**A search over the biaxial strain in the (001) plane for the density of KMnF3 (cubic perovskite)**

The density of KMnF3 (cubic perovskite) depends on the biaxial strain in the (001) plane, and the task is to find the setting at which it equals 3.174 g/cm³ within 0.009 g/cm³. All calculations use PET-OMat-S in UPET. For this question, the available settings are -2, -1, 0, +1 and +2 %. Runs at any setting in between cannot be made.

The first calculation, at 0 %, gives 3.238 g/cm³. Stretching a crystal usually lowers its density, as is known from physics. With the current value too high, this fixes the side on which the next setting lies, and +2 % was therefore run. Its result was 3.150 g/cm³.

By a linear estimate from the two most recent runs, the target lies at about +1.5 %. The calculation at the nearest available setting, +1 %, gives 3.193 g/cm³. Since the target of 3.174 g/cm³ falls between the results for +1 % and +2 %, and these are neighbouring settings, no setting in between is available to try. Neither result is within the tolerance, so the search stops here. The better of the two is +1 %, with 3.193 g/cm³, and interpolating linearly gives about +1.4 % as the point where the target would be met.